Worked example: which biaxial strain in the (001) plane yields the wanted density for AlIn2Sb2P (Cm)

Our target is a density of 4.788 g/cm³ for AlIn2Sb2P (Cm), with a tolerance of 0.006 g/cm³. The quantity to vary is the biaxial strain in the (001) plane. Calculations are done with PBE in VASP. The calculations are limited to the settings -0.8, 0, +0.8 and +1.6 %.

Step 1: run at 0 %. The value is 4.831 g/cm³. The value so far is too high. We know that stretching a crystal usually lowers its density. This tells us which side to search. The next setting is +1.6 %, and it gives 4.747 g/cm³. From the last two points, a straight line predicts the target at roughly +0.82 %. We choose +0.8 %, which is closest. The result is 4.788 g/cm³. The result agrees with the target 4.788 g/cm³ within the tolerance. We stop after three runs.